Our aim is to find the pressure at which Ge2SnTe3 (I4/mmm) has a lattice parameter c of 17.8895 Å, within 0.0300 Å. To this end we carry out a series of PBEsol calculations in GPAW 26.7.0. The calculations, however, can be carried out only at 0, 1.5, 3, 4.5 and 6 GPa, so any answer has to come from among these settings.

The first run, at 0 GPa, gives 18.0756 Å.

We know that pressure usually shortens the lattice parameters. With the current value too high, this points us toward 1.5 GPa, and the run there gives 17.9027 Å. That falls within the tolerance, so no further runs are needed, and the search is complete after two runs.